At which biaxial strain in the (001) plane does the volume per atom of MgAl2O4 (spinel) come to 9.19 Å³, within a tolerance of 0.02 Å³? This is established through calculations with TPSS using VASP 6.6.1. Only the settings -4.5, -3, -1.5 and 0 % are accessible to calculation.

At 0 %, the first run produces a value of 9.60 Å³. It is known that stretching a crystal usually gives it more volume. As the value at this stage is too high, the search proceeds to -1.5 %, which gives 9.47 Å³. A straight line fitted to the last two values meets the target at approximately -4.7 %. The run at -4.5 %, the setting closest to this estimate, returns 9.19 Å³. The target is thereby reached within the tolerance, and the search closes after three runs.